The Poisson's ratio of PtSn (NiAs type) should come to 0.367, within 0.001. I searched for the pressure that does this, using PET-OMAD-S in UPET 0.3.1. We can only run it at 0, 2, 4 and 6 GPa.

The starting point was 2 GPa, which gave 0.353. That is too low. One run doesn't tell which way to go, so I ran a second one at 4 GPa. It gave 0.361. A linear estimate from the last two runs puts the target near 5.5 GPa. I used 6 GPa, the closest setting available. The result was 0.367. This lies within the tolerance of the target. The search took three runs.

Below is each run I described, in the same order.

```
pressure (GPa)	Poisson's ratio
2	0.353
4	0.361
6	0.367
```